Target: a band gap of 1.1 eV, within 0.2 eV, among 10 crystals of space group C2. Candidates are computed one by one using HSEsol in VASP. Relaxation of the structures was done earlier with PBEsol.

Each candidate with its known mean atomic mass:

<table>
<tr><th>candidate</th><th>mean atomic mass (u)</th></tr>
<tr><td>WSi3O8</td><td>33</td></tr>
<tr><td>TiGe2O6</td><td>32</td></tr>
<tr><td>ZrHfTi2O8</td><td>41</td></tr>
<tr><td>In2Ag2Te3Se</td><td>113</td></tr>
<tr><td>Zn2Cu4GeSnSe8</td><td>76</td></tr>
<tr><td>HfTiSe2S2</td><td>75</td></tr>
<tr><td>HfSnSe2S2</td><td>87</td></tr>
<tr><td>ZrHfSe2S2</td><td>82</td></tr>
<tr><td>Al3As2PO12</td><td>25</td></tr>
<tr><td>V2ZnCdS7</td><td>46</td></tr>
</table>

Earlier results for crystals of space group C2 show that those with a higher mean atomic mass mostly have a smaller band gap, which guides the choice. For WSi3O8, the first candidate, the result is 2.7 eV. Since the value is too high, we pick V2ZnCdS7 with its higher mean atomic mass (46 u) and obtain 1.2 eV. The result is within tolerance, so this is the crystal sought, and the search ends after two runs.